At which strain along [001] under uniaxial stress does the mean nearest-neighbour distance of Zr3MoC4 (C2/m) reach 2.2803 Å, within 0.0010 Å? This is determined here through r2SCAN calculations in VASP. The runs were restricted to 0, +1.5, +3 and +4.5 %, and no other settings can be evaluated.

The run at 0 % returns 2.2693 Å. At this stage the result is too low. It is known that stretching a crystal usually moves its atoms apart. The search therefore moves to +3 %, where the value is 2.2835 Å. Since the target falls between the values at 0 % and +3 %, the next run is made at +1.5 %, between them, and yields 2.2774 Å. Although the target of 2.2803 Å lies between the results for the neighbouring settings +1.5 % and +3 %, neither is within the tolerance. The closest result belongs to +1.5 %, namely 2.2774 Å. By linear interpolation, the target would be reached at approximately +2.2 %.